The question is at which strain along [11-20] under uniaxial stress the minimum direct gap of Sr3P2O8 (R-3m) reaches 8.377 eV, within 0.006 eV. It is answered by PBE0@PBE calculations in GPAW. The crystal structures had been relaxed with r2SCAN before these calculations. Runs can be performed at the following settings only: -1, 0, +1 and +2 %.

A starting run at 0 % yields 8.395 eV. The result is too high, and the direction cannot be told from a single run. At +2 %, 8.327 eV is then found. With the target between the values at 0 % and +2 %, +1 % is chosen. This yields 8.364 eV. The target of 8.377 eV could not be met within the tolerance. It lies between the results for 0 % and +1 %, two neighbouring settings, of which +1 % comes closer with 8.364 eV. Interpolating linearly between the two results, 8.377 eV is reached at about +0.6 %.